**Matching a desired shear modulus within crystals that contain aluminium**

A crystal with a shear modulus of 42.1 GPa, within 3.0 GPa, is sought among 13 crystals that contain aluminium. One candidate at a time is calculated with PET-MAD-S 1.6+D3(BJ) in UPET.

Earlier calculations provide the mean nearest-neighbour distance for every candidate. The following table collects these values.

| candidate | structure | mean nearest-neighbour distance (Å) |
|---|---|---|
| Y6AlGaN8 | C2/m | 2.3163 |
| AlGa2InSb4 | P3m1 | 2.6687 |
| AlIn6As7 | R3m | 2.5847 |
| Al2Ga8Sb6AsP3 | P1 | 2.4811 |
| Al2In2SbAs2P | Pm | 2.4909 |
| Al4SbAs2P | Cm | 2.4333 |
| AlCdAgHgTe4 | I-4 | 2.6913 |
| Al4Cu4TeSe3S4 | P1 | 2.3273 |
| Al4Te2SeS | P3m1 | 2.5159 |
| Al5SbAs3P | Imm2 | 2.4548 |
| ScAl2InN4 | R-3m | 2.1132 |
| Al2B3As3P2 | Cm | 2.1000 |
| Al3As2P | Cm | 2.3986 |

The choice of candidates is guided by earlier results for crystals that contain aluminium. In these, the shear modulus is mostly lower when the mean nearest-neighbour distance is larger.

For Y6AlGaN8, the first candidate, the shear modulus is 88.4 GPa. Too high a result calls for a larger mean nearest-neighbour distance. The candidate Al4Te2SeS, at 2.5159 Å, gives 18.0 GPa. Drawing a straight line through the last two results gives a mean nearest-neighbour distance near 2.4476 Å. Al5SbAs3P, with a mean nearest-neighbour distance of 2.4548 Å, is the nearest candidate left and yields 38.1 GPa. The last two results, joined by a straight line, point to a mean nearest-neighbour distance of about 2.4426 Å. Al4SbAs2P is nearest among those left (2.4333 Å) and gives 37.6 GPa. The value for Al4SbAs2P went the wrong way. This shows that the mean nearest-neighbour distance is not the only factor. Since the value is too low, Al3As2P is taken next for its smaller mean nearest-neighbour distance of 2.3986 Å. The result is 42.7 GPa. This crystal is the one that was sought. Its value matches the target of 42.1 GPa within the tolerance.